For YSc4N5 (C2/m), the thickness of a film with (100) faces is varied until the mean nearest-neighbour distance comes within 0.01 Å of 2.04 Å. All runs use MACE-MPA-0 in MACE. Only 4.6, 9.3, 13.9 and 18.6 Å can be used as settings.

The first calculation is done at 13.9 Å. It gives 2.16 Å. The value lies above the target. A second point is needed. At 4.6 Å, the result is 2.04 Å. This lies close enough to the target of 2.04 Å. The search stops after two runs.